Finding the biaxial strain in its plane that gives WSeS (single layer) a chosen mean nearest-neighbour distance

Using PBEsol in VASP 6.6.1, we look for the biaxial strain in its plane that brings the mean nearest-neighbour distance of WSeS (single layer) to 2.4438 Å, within 0.0006 Å. The runs are restricted to -1, -0.5, 0, +0.5 and +1 %. No other settings can be used.

The search begins with a run at 0 %, giving 2.4385 Å. The current value is too low. It is known that stretching a crystal usually moves its atoms apart, so +1 % is the sensible next step. The run at +1 % gives 2.4441 Å. This meets the target of 2.4438 Å within the tolerance, so no further runs are needed.